Using VASP with PBE, I determine which of 13 crystals that contain bismuth has a minimum direct gap of 1.74 eV, to within 0.10 eV, by calculating one candidate after another. The table below lists the formation energy of each candidate, taken from earlier calculations.

```
candidate     structure  formation energy (eV/atom)
Cs3BiSbCl9         P3m1                      −1.497
Cs3KAg2Bi2           Pm                      −0.332
KZr2BiO6           Pmm2                      −2.624
ScBiO3             P4mm                      −2.286
KNaBi2O6             R3                      −1.174
Cs4NbBiI12         R-3m                      −1.097
Sr6BiAsN2         Fm-3m                      −0.867
Cs2Mg2BiSb         P4mm                      −0.535
Ba2Cd2BiAsF2       P4mm                      −1.775
RbAgBi2O4            C2                      −1.027
LiBiO3             R-3c                      −1.206
Y2AlBiO6          Fm-3m                      −2.166
ScBiN2             C2/m                      −0.447
```

In earlier results for crystals that contain bismuth, the ones with a higher formation energy have mostly shown a smaller minimum direct gap. This guides which candidate I try next.

I begin with ScBiO3 and obtain a minimum direct gap of 2.17 eV. With the result above the target, I go to a higher formation energy and calculate Ba2Cd2BiAsF2 (−1.775 eV/atom). It gives 0.48 eV. A straight line through the last two results puts the target at a formation energy of about −2.156 eV/atom. Among the remaining candidates, Y2AlBiO6 comes nearest (−2.166 eV/atom). It gives 1.74 eV. This is the crystal sought. The search is complete.